To find the strain along [1-100] under uniaxial stress at which SnTeSe (P3m1) has a volume per atom of 26.402 Å³ (within 0.007 Å³), I ran LDA calculations in CP2K. Calculations can only be done at -2.25, -1.5, -0.75 and 0 %.

At 0 %, the first calculation gives 26.506 Å³.

So far the value is too high. The next setting follows from the fact that stretching a crystal usually gives it more volume, which points to -1.5 %. Its result is 26.406 Å³. This is close enough to 26.402 Å³, and the search ends after two runs.